One candidate at a time, PBEsol calculations in FLEUR MaX-R8.1 give the density of states near the Fermi level of 9 crystals of space group P4/mmm that contain tin, until one reaches 0.385 states/eV per atom within 0.010 states/eV per atom. Known values of the mean atomic mass for the candidates:

| candidate | mean atomic mass (u) |
|---|---|
| CoPdSn4 | 107 |
| MgSnS2 | 52 |
| InAuSn2 | 137 |
| CdSnO2 | 66 |
| CoPtSn4 | 121 |
| RbSn2PCl6 | 57 |
| NbSnPb2O6 | 72 |
| CoNiSn4 | 99 |
| Zn3SnO4 | 47 |

In crystals of space group P4/mmm that contain tin, earlier results link a higher mean atomic mass mostly to a higher density of states near the Fermi level. This trend guides which candidate comes next.

First, CdSnO2 is calculated: 0.122 states/eV per atom. The value is below the target. A candidate with a higher mean atomic mass, CoNiSn4 at 99 u, gives 0.384 states/eV per atom. This crystal satisfies the target within tolerance and is the one sought.